For 10 point defects in crystals that contain nitrogen, the maximum gap near the Fermi level is not yet known. The crystal that reaches 0.72 eV, within 0.06 eV, is located by calculating the candidates successively with LDA in the unnamed plane-wave code.

Previous calculations have established the change in volume per atom of all candidates. The values are collected in the table that follows.

```json
[
  {"candidate": "Hf3Ti3N4O6", "crystal structure": "Amm2", "defect": "F-doped, cell of 48 atoms", "change in volume (%)": 0.4},
  {"candidate": "Ga2InN3", "crystal structure": "P3m1", "defect": "Mg-doped, cell of 36 atoms", "change in volume (%)": -1.3},
  {"candidate": "AlGa2N3", "crystal structure": "P3m1", "defect": "Sn-doped, cell of 48 atoms", "change in volume (%)": 2.0},
  {"candidate": "H4NF", "crystal structure": "P6_3mc", "defect": "C-doped, cell of 36 atoms", "change in volume (%)": 5.5},
  {"candidate": "Sc3In2N5", "crystal structure": "R-3m", "defect": "Al-doped, cell of 30 atoms", "change in volume (%)": -2.3},
  {"candidate": "Sc3InN4", "crystal structure": "Cmmm", "defect": "O-doped, cell of 32 atoms", "change in volume (%)": -0.3},
  {"candidate": "Sc2InN3", "crystal structure": "P-3m1", "defect": "Ge-doped, +3% biaxial strain in the (0001) plane, cell of 24 atoms", "change in volume (%)": -0.6},
  {"candidate": "Si3Ge3N8", "crystal structure": "Imm2", "defect": "Al-doped, cell of 28 atoms", "change in volume (%)": 0.2},
  {"candidate": "YSc2In2N5", "crystal structure": "Imm2", "defect": "O-doped, cell of 30 atoms", "change in volume (%)": 0.0},
  {"candidate": "Zr2SN2", "crystal structure": "P6_3/mmc", "defect": "F-doped, cell of 40 atoms", "change in volume (%)": -0.4}
]
```

Earlier results for point defects in crystals that contain nitrogen show that those with a larger change in volume per atom mostly have a larger maximum gap near the Fermi level. This guides the choice of candidates. For C-doped H4NF, the first candidate, the calculation yields 3.41 eV. Being too high, this result points to a crystal with a smaller change in volume per atom. The choice falls on Ge-doped Sc2InN3 (-0.6 %), which yields 0.62 eV. Drawing a straight line through the last two points, one expects the target at a change in volume per atom of roughly -0.4 %. F-doped Zr2SN2, with -0.4 %, lies nearest to this and yields 0.65 eV. A larger change in volume per atom is called for, as the last value was too low. For O-doped Sc3InN4, with a change in volume per atom of -0.3 %, the calculation gives 0.77 eV. Its value lies within the tolerance, and this crystal is accordingly the one that was sought. The search required four runs.